Which biaxial strain in the (0001) plane gives SiC (P3m1) the strain normal to the plane we want?

At which biaxial strain in the (0001) plane does the strain normal to the plane of SiC (P3m1) reach -0.5 %, to within 0.1 %? Calculations with PBEsol in VASP can answer that. Runs are possible at -2.4, -1.2, +1.2 and +2.4 %, and at no other settings.

At -1.2 %, the starting point, the result is 0.3 %.

It is well established that a crystal that is stretched in a plane usually gets thinner across it. Given that the current value is too high, +2.4 % is the natural next choice, and it yields -0.5 %. Close enough: the search is complete.